# Tuning the Poisson's ratio of AlCdAsSe (R3m) by share of Al replaced by Ga

For AlCdAsSe (R3m), I need the share of Al replaced by Ga that brings the Poisson's ratio to 0.310, within 0.001. The runs use PBEsol in VASP 6.6.1. Runs are possible at 0, 33.3, 66.7 and 100 % only.

I begin with 66.7 % and get 0.307. That is below the target. I cannot yet tell the direction, so I run 100 % as well. Result: 0.304.

A linear estimate gives about 33 %. I take 33.3 %, the nearest setting, and get 0.310. That meets the target of 0.310, and I end the search.